We have 9 crystals that contain silicon, and we want the one whose band gap comes to 2.87 eV, give or take 0.10 eV. Each candidate gets its own WC calculation in GPAW. We took the structures as relaxed with PBE and did not relax them again. For every candidate we already know the mean atomic mass, listed below.

| candidate | structure | mean atomic mass (u) |
|---|---|---|
| Si2SnO6 | C2 | 30 |
| SiO2 | R32 | 20 |
| SiPbO4 | P2_1 | 50 |
| Ni3PdPt2Si3 | Amm2 | 84 |
| SnSiO4 | C222_1 | 35 |
| SiGeO4 | P2/c | 27 |
| HfVMoSi6 | P2 | 55 |
| Ti3Si4Ge2 | C222 | 45 |
| Zr2Ni2PtRuSi4 | C222 | 71 |

To choose the next candidate, we lean on earlier results for crystals that contain silicon, which show that those with a higher mean atomic mass mostly have a smaller band gap.

First up is Ti3Si4Ge2, with a band gap of 0.00 eV. As the result falls short of the target, SiGeO4, with a lower mean atomic mass of 27 u, is calculated next and gives 2.84 eV. That settles it: this is the crystal we were looking for, found after two runs.